I looked for one of 9 crystals of space group P3m1 that contain arsenic with a lattice parameter a of 4.057 Å within 0.020 Å, calculating the candidates one by one with PW91 in GPAW.

For guidance, the table below gives the known mean atomic mass of each candidate.

```
candidate,mean atomic mass (u)
ScGaAsP,55
Ga4As3P,67
GaInAsP,73
GaInAs2,84
AlBAs2,47
GaAlAs2,62
InBAs2,69
GaBAs2,58
AlGa2As3,65
```

For crystals of space group P3m1 that contain arsenic, previous results suggest that where the mean atomic mass is higher, the lattice parameter a is mostly larger too. I let that guide the search.

The first candidate was GaInAs2, with a lattice parameter a of 4.208 Å. That is too high, so the next candidate had a lower mean atomic mass: GaInAsP, at 73 u. It gave 4.121 Å. Fitting a straight line to the last two results gives a mean atomic mass of 65 u or so for the target. Among the rest, AlGa2As3 is closest at 65 u, and its value came to 4.066 Å. So this is the crystal in question, and the search ended after three runs.